Setting the band gap of Si2GeN4 (Cc) by varying the strain along [010] under uniaxial stress

The question is which strain along [010] under uniaxial stress gives Si2GeN4 (Cc) a band gap of 3.33 eV, with a tolerance of 0.01 eV. PBE calculations in VASP 6.6.1 settle it. Only the settings -2.4, -1.6, -0.8 and 0 % are available for calculation, and no values in between can be run.

Starting at -1.6 %, the result is 3.31 eV.

Too low, but the direction is not yet clear from a single run. A second run at 0 % gives 3.22 eV.

Since the last step went the wrong way, the next run is at -2.4 %, on the opposite side. It gives 3.33 eV.

This is within the tolerance. The search is complete after three runs.